What thickness of a film with (11-20) faces puts the surface energy of TiSiC2 (R3m) at 1.912 J/m²? Within 0.002 J/m² is good enough. We try settings one by one with PBE in VASP. Runs are possible at 4.8, 6.4, 8 and 9.6 Å. That's the full list.

Start with 8 Å. It comes out at 1.907 J/m². We're below the target. Which way to move? One run can't say. So we try 6.4 Å, and get 1.912 J/m². That is within the tolerance. We stop here.